### Screening crystals of three elements for a given Debye temperature

The aim is to find, among 10 crystals of three elements, a crystal whose Debye temperature is 481 K within 10 K. Each candidate is calculated in turn with PET-OMat-S+D3(BJ) in UPET. Already available for each candidate is its mean atomic mass, as follows.

\begin{tabular}{lrr}
\hline
candidate & structure & mean atomic mass (u) \\
\hline
AlGaRu & Fdd2 & 66 \\
CdPbAs2 & I-42d & 117 \\
In6As5N & P31m & 90 \\
Hf3Si3N8 & R-3m & 52 \\
Hg4TeSe3 & P-43m & 146 \\
LaScSe3 & Pnma & 84 \\
Ga3AsP2 & Imm2 & 58 \\
CsMgSb & P4/nmm & 93 \\
Ga5InSb6 & P3m1 & 99 \\
YIn5N6 & P-3m1 & 62 \\
\hline
\end{tabular}

The choice rests on earlier results for crystals of three elements, in which a higher mean atomic mass mostly comes with a lower Debye temperature. First up is Ga5InSb6, with a result of 227 K. That lies below the target. Choosing a lower mean atomic mass leads to Hf3Si3N8, at 52 u, which gives 475 K. This crystal meets the target within the tolerance, which ends the search.